For Si (diamond), we look for the thickness of a hydrogen-capped film with (001) faces that gives a minimum direct gap of 2.4 eV (within 0.1 eV). Calculations with LDA in VASP 6.6.1 will tell us. The crystal structures were relaxed beforehand, with PBEsol. The answer must come from the settings we can actually run. Those are 4.1, 9.5, 14.9 and 20.4 Å, and only those.

We begin with a run at 20.4 Å. It returns 0.7 eV. The first run sat at the edge of the available settings. Its result was too low, so every remaining candidate lies on one side. We try 9.5 Å and get 1.2 eV.

The last step went the right way, but not far enough. So we go further, to 4.1 Å. It gives 2.4 eV. The result lies within the tolerance. The search is over after three runs.